At which biaxial strain in the (111) plane does the minimum direct gap of ZnS (zinc blende) come to 2.097 eV, to within 0.003 eV? Calculations with PBEsol in GPAW 26.7.0 are used to find out. Calculations are available only at the following settings: -1, -0.5, 0, +0.5 and +1 %.

A first calculation at -1 % yields 2.106 eV. Run 1 was made at an extreme setting. Its result exceeds the target, which leaves the settings on one side as the only candidates. -0.5 % follows and yields 2.098 eV. The result is within the tolerance, so no further runs are needed. Total: two runs.